This search looks for the biaxial strain in the (010) plane at which the density of FeNi6Pt (Pmm2) comes to 10.976 g/cm³, within 0.020 g/cm³, using EAM in LAMMPS. Only the settings -1, 0, +1 and +2 % are available for runs.

We start at +1 % and obtain 11.127 g/cm³. The current result is too high, and stretching a crystal usually lowers its density. The next run therefore uses +2 % and yields 10.986 g/cm³. The result matches the target of 10.976 g/cm³ within the tolerance, and the search stops after two runs.